Among 12 films with (110) faces, one is sought whose ionisation energy equals 6.88 eV within 0.08 eV. The candidates are calculated one after the other with PBE in GPAW 26.7.0. Before these calculations, the structures were relaxed with PBEsol. The band gap of each candidate is known from earlier calculations and is listed below.

\begin{tabular}{lrrr}
\hline
candidate & crystal structure & film & band gap (eV) \\
\hline
MgO(110) & rock salt & 8.9 Å & 2.10 \\
InSb(110) & – & 12 Å, Sb at the surface & 0.62 \\
AlP(110) & zinc blende & 3.9 Å & 2.29 \\
GeSnSeS(110) & Pmc2\_1 & 14.6 Å & 0.79 \\
GaAs(110) & zinc blende & 4.0 Å & 1.61 \\
BeO(110) & P4\_2/mnm & 14.7 Å & 5.96 \\
Ga2InAs3(110) & Cmc2\_1 & 12.0 Å & 0.99 \\
ZnSe(110) & zinc blende & 6.0 Å & 2.04 \\
GaAgSe2(110) & I-42d & 4.2 Å & 2.25 \\
CsCl(110) & rock salt & 12.2 Å & 4.22 \\
SnSe(110) & rock salt & 8.4 Å & 0.65 \\
SnS2(110) & I-42d & 6.1 Å & 1.15 \\
\hline
\end{tabular}

Since earlier results for films with (110) faces show that a larger band gap mostly accompanies a higher ionisation energy, this relation serves as a guide in choosing among the candidates.

For GeSnSeS(110), the first candidate, the calculation gives 4.69 eV. As the value falls short of the target, the next candidate should have a larger band gap. This is BeO(110), at 5.96 eV, which gives 6.93 eV. The search is thus complete: this crystal meets the requirement within the tolerance.